The aim is to find the pressure at which CuAuIBr (Pmm2) has a mean nearest-neighbour distance of 2.5291 Å within 0.0050 Å, using PBEsol calculations in VASP 6.6.1. Runs are available only at 0, 1.5, 3, 4.5 and 6 GPa.

A first calculation at 0 GPa yields 2.5460 Å. The current value is too high, and pressure usually brings the atoms closer together. This points to 3 GPa as the next setting. It gives 2.4940 Å.

The last two results, joined by a straight line, point to about 1.0 GPa. We run the nearest available setting, 1.5 GPa, and obtain 2.5187 Å. Neither 0 GPa nor 1.5 GPa gives a result within the tolerance, although the target of 2.5291 Å falls between them. These are neighbouring settings, so no other choice remains. The closest result is 2.5187 Å, for 1.5 GPa, and a straight line between the two points reaches the target at about 0.9 GPa.